This section records a search among 8 sheets that contain tellurium for one with an interlayer binding energy of 0.258 J/m², with a tolerance of 0.008 J/m². Candidates are calculated one after another with MACE-MPA-0+D3(BJ) using MACE. Previous calculations give the layer spacing for each of the candidates. These values are set out in the table that follows.

| candidate | form | layer spacing (Å) |
|---|---|---|
| GaInTeSe | parallel, Te over In | 8.3260 |
| WTeS | turned 180°, S over a hollow | 6.4291 |
| BiSbTe2Se | turned 180°, Te over Te | 10.0765 |
| BiSbTeSe2 | parallel, Se over Se | 10.6451 |
| Bi2Te3 | parallel, Te over Te | 11.3262 |
| MoTeSe | parallel, Te over Se | 7.4097 |
| Bi2Te2Se | parallel, Te over Se | 10.0906 |
| Sb2Te3 | parallel, Te over Sb | 10.2771 |

Earlier results for sheets that contain tellurium show that those with a larger layer spacing mostly have a lower interlayer binding energy. This trend, which holds for sheets that contain tellurium, guides the choice of candidates.

The first calculation, for GaInTeSe, yields 0.291 J/m².

Too high, so the search moves to a larger layer spacing. BiSbTe2Se, at 10.0765 Å, yields 0.424 J/m².

The result for BiSbTe2Se moved away from the target, against the rule of thumb, so layer spacing is not all that counts. The search continues. Since the result exceeds the target, Bi2Te3 is chosen next for its larger layer spacing of 11.3262 Å. Its value is 0.261 J/m².

This crystal matches the target within the tolerance and is the one sought.